At which pressure does the minimum direct gap of H9C14I (Pnma) come to 2.69 eV, within 0.02 eV? We answer this with r2SCAN+D4+SOC runs in the unnamed plane-wave code. The only settings we can calculate are 0, 1.5, 3 and 6 GPa.

We begin with 6 GPa, which yields 2.45 eV. The first run uses a setting at the edge of the range and falls short. With settings left on one side only, the search moves to 1.5 GPa, which yields 2.66 eV.

Right direction, too short a step. The next run at 0 GPa gives 2.75 eV. Neither 0 GPa nor 1.5 GPa gives a result within the tolerance of the target value, although 2.69 eV lies between them and the two settings are neighbours. 1.5 GPa is closer, at 2.66 eV. Drawing a straight line between the two results, the target falls at about 1.0 GPa.